# Which biaxial strain in the (010) plane gives WPN3 (Amm2) the wanted density

PET-OMAD-S calculations in UPET 0.3.1 are used to find the biaxial strain in the (010) plane that gives WPN3 (Amm2) a density of 6.32 g/cm³. A result within 0.01 g/cm³ counts as a match. No setting other than -1, 0, +1 and +2 % is open for a run.

First run: 6.40 g/cm³ at 0 %. The last result was too high. The choice of the next setting follows from the fact that stretching a crystal usually lowers its density. That setting is +1 %. It yields 6.32 g/cm³. This is within the tolerance of the target. The search ends.